**The minimum direct gap we want: a search through crystals that contain cadmium**

I search 11 crystals that contain cadmium for a minimum direct gap of 4.768 eV, within 0.100 eV. Each candidate gets its own GLLB-SC calculation in GPAW. For the structures, I rely on relaxations done with PBE before the present calculations.

Here is the known mean atomic mass of every candidate.

<table>
<tr><th>candidate</th><th>mean atomic mass (u)</th></tr>
<tr><td>BeCd2SeS2 (Imm2)</td><td>62.8</td></tr>
<tr><td>Mg3CdS4 (P-43m)</td><td>39.2</td></tr>
<tr><td>Cd4Te2SeS (Pm)</td><td>102.0</td></tr>
<tr><td>Cd3TeSeS (Imm2)</td><td>96.0</td></tr>
<tr><td>MgCd2O3 (P-3m1)</td><td>49.5</td></tr>
<tr><td>MgCd2SnO4 (Pmm2)</td><td>54.0</td></tr>
<tr><td>ZnCd2Te2S (Cm)</td><td>96.2</td></tr>
<tr><td>ZnCdTe2 (P-4m2)</td><td>108.2</td></tr>
<tr><td>Cd2TeSe (P-4m2)</td><td>107.8</td></tr>
<tr><td>CdSeO4 (Cmcm)</td><td>42.6</td></tr>
<tr><td>CaZnCd2O4 (Pm)</td><td>49.3</td></tr>
</table>

Earlier results for crystals that contain cadmium show that those with a higher mean atomic mass mostly have a smaller minimum direct gap, and I use that to guide the choice.

Cd4Te2SeS goes first, at 0.953 eV. The result falls short, so a crystal with a lower mean atomic mass comes next. For Mg3CdS4 (39.2 u) I get 4.736 eV. That does it: Mg3CdS4 gives 4.736 eV, within range of 4.768 eV.